Screening films that contain gallium for a target work function

Our question: which of 9 films that contain gallium has a work function of 4.075 eV, within 0.030 eV? We calculate the work function for one candidate at a time, with PBEsol in VASP.

Each candidate's mean nearest-neighbour distance is known from earlier calculations. The table lists them.

| candidate | crystal structure | film | mean nearest-neighbour distance (Å) |
|---|---|---|---|
| Mg2Al3Ga5Au5(110) | – | 11 Å, Mg at the surface | 2.591 |
| ScZrGa2(110) | Pmmm | 9.6 Å | 2.841 |
| Ga3SbAs2(010) | Imm2 | 6.2 Å | 2.487 |
| MnGaNi2(100) | I4/mmm | 5.6 Å | 2.440 |
| Ga2InSb2As(100) | I-4m2 | 8.3 Å | 2.774 |
| Ta3Ga2(100) | P4/mbm | 13.7 Å | 2.573 |
| GaSbP6(11-20) | R3m | 10.9 Å | 2.292 |
| AlGa2As2N(100) | Imm2 | 5.6 Å | 2.175 |
| Ga5Sb4As(010) | Cm | 6.4 Å | 2.569 |

Among films that contain gallium, a larger mean nearest-neighbour distance mostly goes with a smaller work function. This guides our choice.

The first candidate is Ga3SbAs2(010). Its work function comes out at 4.708 eV.

Above the target, so the next candidate should have a larger mean nearest-neighbour distance. ScZrGa2(110), at 2.841 Å, gives 3.985 eV.

From a straight line through the last two results, we expect the target near a mean nearest-neighbour distance of 2.797 Å. Among those left, Ga2InSb2As(100) is nearest, with 2.774 Å. There we get 4.429 eV.

After three runs, the search stops here. The results so far and the search rule point to a mean nearest-neighbour distance between 2.774 Å and 2.841 Å. None of the untried candidates has a value in that range. The closest result was that of ScZrGa2(110), at 3.985 eV.